This section determines the biaxial strain in the (10-10) plane that gives SiGe13 (R3m) a volume per atom of 23.6 Å³, within 0.1 Å³, from PBEsol calculations in the unnamed code. The available settings are limited to -3, -1.5, 0, +1.5 and +3 %.

Our starting point is 0 %, with a result of 22.6 Å³. So far the result is too low. From physics, stretching a crystal usually gives it more volume. This points to +1.5 %, and the run gives 23.1 Å³. The last two runs define a straight line that meets the target at about +3.0 %. We therefore calculate at +3 %, the nearest option, which gives 23.6 Å³. This value is within the tolerance, which ends the search.